For Al2AsP (P-4m2), the density is to be brought to 2.983 g/cm³ within 0.008 g/cm³ by choosing the biaxial strain in the (001) plane. Runs use PET-MAD-S 1.6 in UPET 0.3.1. The available settings are -2.4, -1.2, 0, +1.2 and +2.4 %, and no others.

Starting at 0 %, the value comes out at 3.058 g/cm³. The value so far is too high. Since stretching a crystal usually lowers its density, the next setting is +1.2 %, on the side this points to. It gives 3.020 g/cm³. A straight line through the last two runs reaches the target at about +2.4 %. The nearest available setting, +2.4 %, gives 2.985 g/cm³. This lies close enough to the target of 2.983 g/cm³, and the search stops after three runs.